### Searching crystals of four elements for one with the wanted effective electron mass

The question was which of these 12 crystals of four elements reaches an effective electron mass of 0.335 mₑ, give or take 0.020 mₑ. I worked through them one by one with PBE in Quantum ESPRESSO.

From earlier calculations, the band gap of each candidate is already known:

```
candidate	band gap (eV)
YGaBN3 (P3m1)	1.3
LaYGa2O6 (P4/mmm)	3.0
BaSrTi2O6 (P4mm)	1.8
Cs6ZnCdBr10 (I-42m)	3.3
ZrTiGe2O6 (Fm-3m)	1.6
BeCd2SeS2 (P3m1)	1.5
CaSn2PbO6 (P4/mmm)	1.2
Ba2Li2Mg2O5 (P-3m1)	1.8
ScAlGa2O6 (P-6m2)	2.4
Ga2In2SiO8 (C2/m)	1.6
RbKMg2F6 (Fm-3m)	6.9
AlB5P5N (P31m)	0.5
```

For crystals of four elements, previous results suggest that a larger band gap tends to mean a larger effective electron mass, and I picked candidates accordingly.

The first candidate was Ba2Li2Mg2O5. Its effective electron mass is 0.714 mₑ.

That was too high. I tried AlB5P5N next, with a band gap of 0.5 eV, which is smaller, and found 0.336 mₑ.

So this is the crystal I was looking for, and I stopped after two runs.